Adjusting the biaxial strain in the (001) plane to obtain a chosen birefringence for BaYSe2F (P4/mmm)

This study searches for the biaxial strain in the (001) plane that brings the birefringence of BaYSe2F (P4/mmm) to -0.319, to within 0.001, using r2SCAN calculations in the unnamed code. Runs can be performed at -3, -2, -1 and 0 %, and at no settings in between.

The search begins at 0 %, with a result of -0.317. The opening run sat at one end of the available settings, and the value it produced was too high. The remaining candidates all lie on one side, so -2 % comes next. Its result is -0.322.

According to a straight line through the previous two runs, the target lies at about -0.8 %. At -1 %, the setting closest to this, the calculation gives -0.319. The result lies within the tolerance, and the search is complete after three runs.